### Finding a set effective hole mass among crystals that contain indium

This search covers 11 crystals that contain indium. The target effective hole mass is 0.608 mₑ, within 0.030 mₑ. Candidates are calculated one after the other with PBE in SIESTA 5.4.2.

Earlier calculations give the band gap of each candidate. The table lists them.

```json
[
  {"candidate": "AlGaIn2O6", "structure": "P-6m2", "band gap (eV)": 1.44},
  {"candidate": "Y2ScInN4", "structure": "Cm", "band gap (eV)": 0.95},
  {"candidate": "Y2ScInN4", "structure": "R3m", "band gap (eV)": 0.85},
  {"candidate": "Al4In4SbAs3P4", "structure": "R3m", "band gap (eV)": 0.76},
  {"candidate": "KInTe2", "structure": "I4/mcm", "band gap (eV)": 0.92},
  {"candidate": "AlInBN3", "structure": "P2_1", "band gap (eV)": 2.29},
  {"candidate": "Sc2Al2InN5", "structure": "R-3m", "band gap (eV)": 1.43},
  {"candidate": "Al4In3As6P", "structure": "Cm", "band gap (eV)": 0.85},
  {"candidate": "Sc4InN5", "structure": "R-3m", "band gap (eV)": 0.48},
  {"candidate": "Al3InSb2P2", "structure": "R3m", "band gap (eV)": 0.39},
  {"candidate": "BaInAs", "structure": "P3m1", "band gap (eV)": 0.89}
]
```

Earlier data on crystals that contain indium: band gap and effective hole mass mostly rise together. So a larger band gap points to a larger effective hole mass. This guides the selection.

1. Al4In4SbAs3P4 is calculated first. The effective hole mass is 0.167 mₑ.
2. The last result is too low, so the search moves to a larger band gap. AlGaIn2O6 (1.44 eV) gives 1.769 mₑ.
3. A straight line through the last two results puts the target at a band gap of about 0.95 eV. Closest among those left is Y2ScInN4 (Cm) (0.95 eV), which gives 0.527 mₑ.
4. Below the target. Next candidate: Sc2Al2InN5, with a larger band gap of 1.43 eV. Result: 0.637 mₑ.

This crystal is the one sought. The search ends.